# A crystal with the wanted band gap among crystals that contain calcium

Using GPAW with SCAN, candidates among 13 crystals that contain calcium are calculated one by one until one has a band gap of 2.183 eV, within 0.200 eV. The crystal structures were relaxed beforehand with PBEsol.

Already available for all candidates is the mean atomic mass:

| candidate | mean atomic mass (u) |
|---|---|
| Ca2PI (R-3m) | 59.51 |
| CaSe (rock salt) | 59.52 |
| SrCaZr2O6 (Amm2) | 40.61 |
| CaCd2Sb2 (P-3m1) | 101.68 |
| CaMg2Sb2 (P-3m1) | 66.44 |
| CaCd2P2 (P-3m1) | 65.37 |
| Ca2AsH (P4/mmm) | 39.02 |
| Ca2PBr (R-3m) | 47.76 |
| SrCaTi2O6 (Amm2) | 31.94 |
| CaCu2Ge2 (I4/mmm) | 62.49 |
| SrCaHf2O6 (Amm2) | 58.07 |
| SrCaC2O6 (R-3) | 24.77 |
| SrCaSn2O6 (Amm2) | 46.11 |

Choice of candidate uses a trend from earlier results: among crystals that contain calcium, those with a higher mean atomic mass mostly have a smaller band gap.

Beginning with SrCaC2O6 gives 5.679 eV. The result is above target. Next comes CaCu2Ge2, whose mean atomic mass is higher at 62.49 u, and it gives 0.000 eV. The last two results, joined by a straight line, point to a mean atomic mass of about 47.99 u. Taking Ca2PBr, at 47.76 u, gives 1.822 eV. By a straight-line estimate the target lies at a mean atomic mass of about 44.84 u. Next is SrCaSn2O6 (46.11 u), the closest left: 2.177 eV. It meets the target of 2.183 eV. This is the crystal sought.